The goal is a heat capacity at 300 K of 19.06 J/(K·mol of atoms), within 0.10 J/(K·mol of atoms), among 11 crystals of space group P-43m. We calculate candidates one by one with PBEsol in VASP 6.6.1.

The following table gives the volume per atom of the candidates, taken from earlier calculations.

| candidate | volume per atom (Å³) |
|---|---|
| Be4TeS3 | 16.02 |
| Cu3PSe4 | 20.21 |
| Ga3BP4 | 17.67 |
| Sc4Ni3PdSb4 | 18.97 |
| SiGe7 | 22.71 |
| Hf3TiNi4Sn4 | 17.97 |
| In4BiP3 | 28.19 |
| AlIn3Sb4 | 33.18 |
| Ga3InSb4 | 30.07 |
| GaIn3Sb4 | 33.07 |
| Zn3CdTe4 | 29.48 |

Earlier results for crystals of space group P-43m show that those with a larger volume per atom mostly have a higher heat capacity at 300 K. We use this to guide the choice.

We begin with Ga3InSb4 and obtain a heat capacity at 300 K of 24.02 J/(K·mol of atoms). The result is too high. Next comes Be4TeS3, whose volume per atom is smaller at 16.02 Å³, and it yields 19.10 J/(K·mol of atoms). So this crystal is the one we look for, found after two runs.